We next determine the biaxial strain in the (11-20) plane that gives Mg4Ta2O9 (P-3c1) a mean nearest-neighbour distance of 1.9764 Å, within 0.0009 Å, through a series of SevenNet-l3i5 calculations in SevenNet. Runs are available at -2, -1, 0, +1 and +2 % and at no other settings.

A first run at 0 % returns 1.9840 Å. The value so far is too high. Since stretching a crystal usually moves its atoms apart, the next run moved to -1 %, which gave 1.9760 Å. This is within the tolerance of the target value, so the search ends here after two runs. If we interpolate between the calculated points, a value of exactly 1.9764 Å corresponds to about -0.95 %.